Setting the volume per atom of HfRu (CsCl type) through control of strain along [111] under uniaxial stress

The question addressed here is at which strain along [111] under uniaxial stress the volume per atom of HfRu (CsCl type) equals 16.441 Å³ to within 0.010 Å³. Calculations with PBEsol in SIESTA are used to answer it. The available runs are restricted to the settings -1.5, 0, +1.5 and +3 %.

The initial run is made at 0 % and gives 16.528 Å³. As the current value is too high and stretching a crystal usually gives it more volume, the search moves to -1.5 %. The result there is 16.441 Å³. This lies within the tolerance, and the search is complete after two runs.